We want to find the pressure at which Rh (fcc) has a Fermi velocity of 6.47 ×10⁵ m/s, give or take 0.03 ×10⁵ m/s. To get there, we run PBEsol in Quantum ESPRESSO 7.5. The runs are limited to 0, 5, 10, 15 and 20 GPa, with nothing in between.

First try: 0 GPa, which gives 6.18 ×10⁵ m/s.

Here the first run already used the outermost setting and landed too low. With only one side left to try, we take 5 GPa, and the result is 6.32 ×10⁵ m/s.

A straight line through the last two runs hits the target at about 10.4 GPa. The nearest setting we can use is 10 GPa, which gives 6.45 ×10⁵ m/s.

That lands inside the tolerance around the target of 6.47 ×10⁵ m/s, so we stop.